The aim was to find, among 9 crystals of space group Pmm2, one whose Debye temperature is 526.64 K to within 10.00 K, calculating candidates one after another with SevenNet-0 in SevenNet. The mean atomic mass, already known for every candidate, is listed below.

| candidate | mean atomic mass (u) |
|---|---|
| GeSn2Pb | 129 |
| KLaHf2O6 | 63 |
| Al5BAs6 | 50 |
| WMoSiN | 80 |
| In2CuAg4Au | 115 |
| KLaZr2O6 | 46 |
| PtRhMo2 | 122 |
| KLaTi2O6 | 37 |
| AlGa2InSb4 | 96 |

Since crystals of space group Pmm2 with a higher mean atomic mass have mostly shown a lower Debye temperature in earlier results, the candidates are chosen with this in mind.

We started with PtRhMo2, which gives 280.33 K. Too low, so a lower mean atomic mass was needed next. Al5BAs6, with a mean atomic mass of 50 u, yields 355.73 K. Since the result is too low, we chose KLaTi2O6, whose mean atomic mass is lower at 37 u, and obtained 530.31 K. The target, 526.64 K, is thus matched within the tolerance, and the search ends with this crystal after three runs.